### The mean nearest-neighbour distance of crystals that contain gallium and the search for a target value

The aim is to find, among 11 crystals that contain gallium, a crystal whose mean nearest-neighbour distance is 2.29 Å within 0.02 Å. Each candidate is calculated in turn with PET-OMat-S+D3(BJ) in UPET.

The known mean atomic masses of the candidates are listed below.

\begin{tabular}{lrr}
\hline
candidate & structure & mean atomic mass (u) \\
\hline
Ga2O3 & R-3c & 37.5 \\
GaInS3 & Cc & 56.1 \\
ScGaN2 & C2 & 35.7 \\
GaInAs2 & P-4m2 & 83.6 \\
GaInCdO4 & R3m & 51.6 \\
GaInS2 & P-6m2 & 62.2 \\
ZnGa4CdSe8 & C2 & 77.7 \\
Al6GaAs7 & I-4m2 & 54.0 \\
Y2ScGaN4 & R3m & 43.6 \\
YScGaN3 & Imm2 & 40.9 \\
AlGa2P3 & Imm2 & 43.2 \\
\hline
\end{tabular}

For crystals that contain gallium, earlier results show that the mean nearest-neighbour distance is mostly larger when the mean atomic mass is higher, so the next candidate is chosen with that in mind.

Calculated first, GaInAs2 gives a mean nearest-neighbour distance of 2.52 Å.

That is too high, so a crystal with a lower mean atomic mass comes next: GaInS2, with 62.2 u. It gives 2.44 Å.

Since the value is too high, Al6GaAs7 follows, with its lower mean atomic mass of 54.0 u. The result is 2.45 Å.

Al6GaAs7 goes the wrong way, which shows that mean atomic mass is not all that matters. The search continues from here. Since the value is too high, YScGaN3 follows, with its lower mean atomic mass of 40.9 u. The result is 2.20 Å.

The last two results, joined by a straight line, suggest a mean atomic mass of about 45.6 u. Among the remaining crystals, Y2ScGaN4 at 43.6 u is closest. It gives 2.29 Å.

It is therefore the crystal that was sought, and no further candidates need checking.